At which biaxial strain in the (0001) plane does the volume per atom of Hg2AsF (P-6m2) come to 24.474 Å³, within 0.060 Å³? Calculations with PBE in SIESTA 5.4.2 answer this. The available settings are limited to -1.5, -0.75, 0, +0.75 and +1.5 %, and no runs are possible between or beyond them.

The search begins at −0.75 %. The result is 23.951 Å³. The value so far is too low. Since stretching a crystal usually gives it more volume, the next run moves to 0 %, which gives 24.230 Å³.

From the last two runs, a linear estimate places the target near +0.66 %. The run at +0.75 %, the nearest available setting, gives 24.514 Å³. With this result inside the tolerance, the search for 24.474 Å³ is complete after three runs.